For Re3S4Cl (P-1), we searched for the biaxial strain in the (001) plane at which the minimum direct gap equals 2.36 eV to within 0.02 eV, using PBE0@PBE as implemented in GPAW 26.7.0. The geometries entering these calculations come from a prior relaxation with PBE+D3(BJ). Only the settings -3, -1.5, 0, +1.5 and +3 % are accessible in these calculations.

Starting at +1.5 %, we obtain 2.69 eV. The value is above the target. Since one run alone cannot tell us which way to go, we tried +3 % next and obtained 2.74 eV. Since the last step went the wrong way, the next setting is 0 %, on the opposite side, giving 2.63 eV. The last step went in the right direction but not far enough, so the next run goes further, to -3 %. It gives 2.36 eV. That result lies within the tolerance, so the search stops after four runs.